**Tuning the volume per atom of InS (I4/mcm) by strain along [001] under uniaxial stress**

This section locates, by PBE calculations in VASP, the strain along [001] under uniaxial stress for which the volume per atom of InS (I4/mcm) equals 26.611 Å³ within 0.020 Å³. Calculations are available only at -0.75, 0, +0.75 and +1.5 %.

At 0 %, the first calculation yields 26.394 Å³. The value so far is too low. Since stretching a crystal usually gives it more volume, the next run used +0.75 %, which gave 26.498 Å³. From the last two runs, a linear estimate puts the target at about +1.56 %. The closest available setting is +1.5 %, which gives 26.602 Å³. With 26.602 Å³ at +1.5 %, the target is met after three runs.